## Screening crystals that contain vanadium for a target density

Using LDA in VASP 6.6.1, candidates from 13 crystals that contain vanadium are calculated one after another to find a density of 9.846 g/cm³, within 0.300 g/cm³.

For every candidate, the known mean atomic mass is given in the following table.

\begin{tabular}{lr}
\hline
candidate & mean atomic mass (u) \\
\hline
NbV8MoSi6 (I-42m) & 48 \\
VSi2 (I4/mmm) & 36 \\
VWSi2 (Pmmm) & 73 \\
NbV3O8 (C222) & 31 \\
Ti2NbVCr2N6 (P3m1) & 36 \\
VRuO4 (Cmmm) & 36 \\
Li2TaVN4 (C2/m) & 38 \\
Ta5VN6 (P-6) & 87 \\
VIr3 (Cu3Au type) & 157 \\
ZrVB2 (P4/mmm) & 41 \\
Hf2VIrO8 (Cmm2) & 61 \\
VMo3 (Immm) & 85 \\
VMn (CsCl type) & 53 \\
\hline
\end{tabular}

In earlier results for crystals that contain vanadium, the density is mostly higher where the mean atomic mass is higher. This is used to choose the next candidate.

A first calculation, for Li2TaVN4, yields a density of 6.798 g/cm³.

This is too low, so a crystal with a higher mean atomic mass is next: Hf2VIrO8, with 61 u. It gives 9.152 g/cm³.

From a linear estimate through the last two results, the target lies near a mean atomic mass of 68 u. The closest remaining candidate is VWSi2, at 73 u, which gives 9.129 g/cm³.

This does not follow the rule of thumb: VWSi2 lies further from the target than before, so more than the mean atomic mass is involved. The search continues. Since the result is below the target, the next candidate has a higher mean atomic mass. The choice is VMo3 (85 u), which gives 9.723 g/cm³.

With this result, the crystal sought has been found.